Using SevenNet 0.13.0 with SevenNet-0, I determine which of 13 crystals of space group Cmmm has a longitudinal speed of sound of 7.55 km/s, to within 0.09 km/s, by calculating one candidate after another. The candidates and their known mean atomic masses:

| candidate | mean atomic mass (u) |
|---|---|
| Na2YS2F | 36.33 |
| Ta2IrRuO8 | 65.27 |
| TiGe2SnO8 | 36.65 |
| ZrHf3N4 | 85.34 |
| YbPd4Pt | 132.30 |
| GePbO4 | 57.30 |
| MoSiO4 | 31.34 |
| YAlIn2N4 | 50.19 |
| ScAlIn2N4 | 44.70 |
| Hf2TiNbN4 | 69.22 |
| NaLiTa2O6 | 48.78 |
| Ba3ZrNb2O9 | 55.53 |
| HfGeO4 | 52.52 |

In earlier results for crystals of space group Cmmm, the ones with a higher mean atomic mass have mostly shown a lower longitudinal speed of sound. This guides which candidate I try next.

I begin with Hf2TiNbN4 and obtain a longitudinal speed of sound of 6.33 km/s.

Too low. The next candidate has a lower mean atomic mass: TiGe2SnO8 (36.65 u). The result is 7.57 km/s.

With this crystal the target is met, and I end the search after two runs.